# The strain along [111] under uniaxial stress required for a given uniaxial stress of Li2Se (antifluorite)

The question considered here is at which strain along [111] under uniaxial stress the uniaxial stress of Li2Se (antifluorite) reaches -1.32 GPa, to within 0.10 GPa. It is answered by calculations with PBEsol in GPAW. Calculations can be performed only at the following settings: -2, -1, +1 and +2 %.

The search begins at +1 %, where the value obtained is 0.65 GPa.
The value obtained so far is too high. Since more stretching needs more tensile stress, the next run is made at -1 %, which gives -0.68 GPa.
Drawing a straight line through the two most recent results, one expects the target at roughly -2.0 %. At -2 %, the nearest setting to this, the value is -1.37 GPa.
This value lies within the tolerance, so no further runs are needed.